### Search of crystals that contain lanthanum for a target density

This memo records a search among 10 crystals that contain lanthanum for a density of 6.40 g/cm³ within 0.20 g/cm³, calculating one candidate at a time with r2SCAN in VASP. Known mean atomic mass for all candidates:

```
candidate   structure  mean atomic mass (u)
La2TeO2        I4/mmm                    87
LaHg        CsCl type                   170
LaCuPO           R-3m                    62
La2InCu2       P4/mbm                   104
LaPt5          P6/mmm                   186
La2AsO2        I4/mmm                    77
LaTl3      Cu3Au type                   188
La2AlGaO6         R-3                    47
La2Bi          I4/mmm                   162
LaTe        CsCl type                   133
```

Within crystals that contain lanthanum, earlier results link a higher mean atomic mass to a higher density in most cases. The selection relies on this. The search starts with La2AsO2, which gives 5.96 g/cm³. The result is below the target, so the next candidate has a higher mean atomic mass: La2TeO2, at 87 u. It gives 6.49 g/cm³. This is the crystal sought, and the search ends.